At which share of Ge replaced by Si does the volume per atom of Ge (diamond) reach 22.888 Å³, within 0.100 Å³? We answered this with calculations using r2SCAN in the unnamed code. The available runs are restricted to 0, 37.5, 62.5, 87.5 and 100 %, and intermediate settings were not computed.

Starting at 87.5 %, we obtain 20.442 Å³. Since the value is too low and one run cannot tell which way to go, we checked 62.5 % as well and found 21.014 Å³. The change was in the right direction but too small, and the next run, at 37.5 %, goes further. It gives 21.674 Å³. The last step helped but did not go far enough, so 0 %, further along, came next and gave 22.848 Å³. With this the target of 22.888 Å³ is met within the tolerance, and the search is complete.